For TiB (Pnma), the aim is to find the thickness of a film with (010) faces at which the density of states near the Fermi level comes to 0.624 states/eV per atom within 0.004 states/eV per atom. Calculations with PBEsol, carried out in GPAW 26.7.0, settle the matter. Runs are possible at no settings other than 4.6, 6.1, 7.6 and 9.1 Å, so the question can be answered only to within the spacing of this set.

Starting at 4.6 Å, one obtains 0.880 states/eV per atom.

The search began at an end of the available settings, where the result proved too high. With every remaining option on the opposite side, the natural next step was 7.6 Å, and it produced 0.625 states/eV per atom.

The value is within the tolerance, so the search stops at this point.